**On the biaxial strain in the (100) plane required for a given mean nearest-neighbour distance of HfTaSe2S2 (Pm)**

For HfTaSe2S2 (Pm), the biaxial strain in the (100) plane is sought at which the mean nearest-neighbour distance equals 2.539 Å within a tolerance of 0.002 Å. The calculations are done with PBE+D3(BJ) in VASP 6.6.1. Only the settings -1.5, 0, +1.5 and +3 % are available for the runs.

The initial calculation at 0 % yields 2.526 Å.

The current value is too low. It is known that stretching a crystal usually moves its atoms apart, so the search continues with +3 %, which yields 2.545 Å.

A straight line through the last two runs reaches the target at about +2.1 %. The nearest available setting is +1.5 %, which gives 2.535 Å.

The search ends without a setting that reaches 2.539 Å within the tolerance. Between the neighbouring settings +1.5 % and +3 % the target is crossed, but neither result is close enough. Of the two, +1.5 % comes closest with 2.535 Å. Interpolating linearly gives about +2.1 %.

The table below summarises every run described so far, arranged in the order of execution.

```
strain (%)  mean nearest-neighbour distance (Å)
0                                         2.526
3                                         2.545
1.5                                       2.535
```